Calculations with the unnamed plane-wave code at the PBE+D3(BJ) level are employed to determine the strain along [001] under uniaxial stress at which the mean nearest-neighbour distance of TaSnSe4 (P2/m) equals 2.623 Å within 0.001 Å. It should be kept in mind that the available settings are limited to 0, +1.5, +3 and +4.5 %.

At 0 %, the initial calculation yields 2.619 Å. The result so far was too low, and since stretching a crystal usually moves its atoms apart, the next run used +3 %, which gave 2.627 Å.

On a linear estimate the target lies at about +1.5 %, and at +1.5 %, the nearest setting available, one obtains 2.623 Å. As this result falls within the tolerance around the target of 2.623 Å, the search stopped at this point.